### The shear modulus across crystals that contain calcium and the search for a target value

Which of 9 crystals that contain calcium has a shear modulus of 10 GPa, within 1 GPa? The shear modulus is calculated for one candidate at a time with MACE-MPA-0 in MACE 0.3.16. Earlier calculations provide the formation energy for every candidate. These values are collected below.

```
candidate            formation energy (eV/atom)
Ca2TaBiO6 (C2/m)                          -2.69
Ca5S4O (I4/mmm)                           -2.24
Ba3CaSb2O (P4/mmm)                        -1.19
Ca4Zr3HfS12 (Pm)                          -1.74
Ba2SrCa3Hg4 (Pm)                          -0.43
BaCa2Bi2 (Cmc2_1)                         -0.91
Ca12SiSn3O4 (Im-3m)                       -1.65
Ca2CuSbO4 (P4/mmm)                        -1.83
CaZnCd2O4 (Amm2)                          -1.67
```

The choice of the next candidate follows a tendency seen in earlier results for crystals that contain calcium, where a higher formation energy mostly goes with a lower shear modulus.

The first candidate is Ca4Zr3HfS12, with a shear modulus of 25 GPa. This is too high, so a crystal with a higher formation energy comes next: BaCa2Bi2, whose formation energy is -0.91 eV/atom. It gives 16 GPa. Because this is too high, the search moves to Ba2SrCa3Hg4, a crystal with a higher formation energy of -0.43 eV/atom. Its result is 10 GPa. The search thus ends with this crystal, which meets the target within the tolerance.